Crystals with the rock-salt structure with a desired lattice parameter a

Among 11 crystals with the rock-salt structure, we seek one with a lattice parameter a of 5.78 Å ± 0.07 Å, computing candidates in turn with PBE+D4 using GPAW 26.7.0. The table gives the known mean atomic mass of every candidate.

```
candidate	mean atomic mass (u)
SnSe	99
CoO	37
SnSb	120
MnS	43
ZrS	62
MgO	20
HoSe	122
ScAs	60
HgS	116
SrO	52
AlCl	31
```

The choice is guided by earlier results for crystals with the rock-salt structure: those with a higher mean atomic mass mostly have a larger lattice parameter a.

The calculation begins with MgO and yields 4.23 Å. Too low. A higher mean atomic mass is needed, so HgS (mean atomic mass 116 u) is calculated, giving 5.50 Å. Since the value lies below the target, we turn to HoSe, whose mean atomic mass is higher at 122 u. It gives 5.78 Å. This crystal meets the target of 5.78 Å, ending the search after three runs.